At which pressure does the mean nearest-neighbour distance of ScAlP2 (P3m1) reach 2.4110 Å, within 0.0020 Å? We answer this with r2SCAN calculations in GPAW. We can run the calculations only at 0, 1, 2 and 4 GPa.

Starting at 0 GPa, we obtain 2.4205 Å. With the value too high, we turn to 1 GPa, because pressure usually brings the atoms closer together. This run gives 2.4106 Å. That is close enough to the target of 2.4110 Å, and the search ends.